One candidate at a time, the ionisation energy is calculated with HSE06@PBE in GPAW 26.7.0 until one of 11 films with (010) faces that contain tin gives 4.5 eV within 0.1 eV. The crystal structures were relaxed beforehand with PBEsol.

Known band gap per candidate, taken from previous calculations:

| candidate | crystal structure | film | band gap (eV) |
|---|---|---|---|
| Sn3PbO8(010) | Cmmm | 10.3 Å | 1.4 |
| Si3Ge2Sn(010) | Imm2 | 6.0 Å, H-capped | 1.7 |
| SrSnO2(010) | P2_1/m | 4.4 Å | 3.0 |
| Si2Ge3Sn(010) | Imm2 | 18.2 Å, H-capped | 1.0 |
| MgCdSnO4(010) | – | 10 Å, Mg at the surface | 2.7 |
| Sn2TeS(010) | Cm | 8.5 Å | 1.1 |
| Ge3SnTe2Se2(010) | Cm | 10.3 Å | 0.9 |
| SiSn(010) | Amm2 | 16.9 Å, H-capped | 1.3 |
| Si5Sn(010) | Imm2 | 17.8 Å, H-capped | 1.1 |
| GeSnS2(010) | Cm | 3.9 Å | 1.8 |
| Sn2S3(010) | Pnma | 7.6 Å | 2.5 |

Earlier results for films with (010) faces that contain tin show that a larger band gap mostly goes with a higher ionisation energy. This guides the choice of the next candidate.

First candidate: Sn3PbO8(010), with an ionisation energy of 8.4 eV.

Since the value is above the target, Si2Ge3Sn(010) follows, with its smaller band gap of 1.0 eV. It gives 4.4 eV.

This crystal is the one sought. Search complete.